## Mean nearest-neighbour distance of Si6Sn5C (Cm) as a function of share of Sn replaced by Ge, and where it meets the target

The question here is at which share of Sn replaced by Ge the mean nearest-neighbour distance of Si6Sn5C (Cm) reaches 2.2691 Å, within 0.0030 Å. I answered it with PBE calculations in VASP. Keep in mind that we can run it at 0, 40, 60, 80 and 100 %, and at no other setting.

The first setting tried was 40 %, and it gave 2.3214 Å. This is above the target, but a single run doesn't show which way to move. A second run at 80 % gave 2.2779 Å. That step went the right way but not far enough, so the next run was at 100 %, further on. It gave 2.2621 Å. The search ends without a setting that meets the tolerance. The target of 2.2691 Å falls between the results for 80 % and 100 %, which are neighbours among the available settings, yet neither is close enough. The nearer one is 100 %, with 2.2621 Å, and a straight line between the two results reaches the target at about 91 %.